Selection from crystals that contain cadmium by formation energy

Which of 11 crystals that contain cadmium has a formation energy of -0.220 eV/atom, within 0.020 eV/atom? To answer this, the formation energy was calculated for one candidate at a time with PBE in VASP.

Each candidate's mean nearest-neighbour distance has been obtained in earlier calculations. The values are summarised in the following table.

```
candidate          mean nearest-neighbour distance (Å)
CdHg3Te3Se (Cm)                                  2.802
Cd2AuPtPb2 (F222)                                2.935
ZnCdTe2 (R-3m)                                   2.941
Zn2CdTe2Se (P3m1)                                2.619
ZnCdHg4Te6 (C2)                                  2.728
CdPbTeS (Pmmn)                                   2.898
CdCuS2 (R3m)                                     2.360
CdPbS2 (R3m)                                     2.645
ZnCd3Se2S2 (Pmm2)                                2.512
CdCu2O3 (I-4m2)                                  2.029
CdSnO2 (R3m)                                     2.204
```

Earlier results for crystals that contain cadmium show that those with a larger mean nearest-neighbour distance mostly have a higher formation energy. This trend guided the choice of candidates. To begin, CdCuS2 is taken, giving a formation energy of -0.317 eV/atom. Since the value falls short, a candidate with a larger mean nearest-neighbour distance comes next. That is ZnCd3Se2S2 (2.512 Å), which gives -0.642 eV/atom. The result for ZnCd3Se2S2 moved away from the target, contrary to the rule of thumb, so the mean nearest-neighbour distance is evidently not all that counts. Since the value falls short, a candidate with a larger mean nearest-neighbour distance comes next. That is ZnCdTe2 (2.941 Å), which gives -0.214 eV/atom. Because this result lies within the tolerance, this crystal is the one sought, identified after three runs.